A screen of crystals that contain tin by density

The question here is which of 9 crystals that contain tin reaches a density of 12.697 g/cm³, give or take 0.200 g/cm³. We calculated the density one candidate at a time, using PBEsol in VASP.

We already have the mean atomic mass for all candidates. It is given in the following table.

| candidate | mean atomic mass (u) |
|---|---|
| La3Rh3Sn2Sb (Amm2) | 121 |
| Zn2Sn3O8 (P6_3mc) | 47 |
| GeSn3Te3Se (R3m) | 111 |
| SnPbSb2Cl2O4 (Amm2) | 70 |
| LiSnN (P6_3mc) | 47 |
| Ag5Au4Sn3 (P3m1) | 140 |
| Ca2ZrSnO6 (Pmm2) | 39 |
| MnIn2SnTe4 (I-42m) | 114 |
| ZnSnSb2 (R3m) | 107 |

To pick candidates, we used a trend from earlier results for crystals that contain tin. There, a higher mean atomic mass mostly comes with a higher density.

The first candidate is Zn2Sn3O8, and its density comes out as 6.452 g/cm³.

The value is below the target, so we picked Ag5Au4Sn3, which has a higher mean atomic mass (140 u). Its result is 12.575 g/cm³.

This crystal fits the target of 12.697 g/cm³, and the search ends after two runs.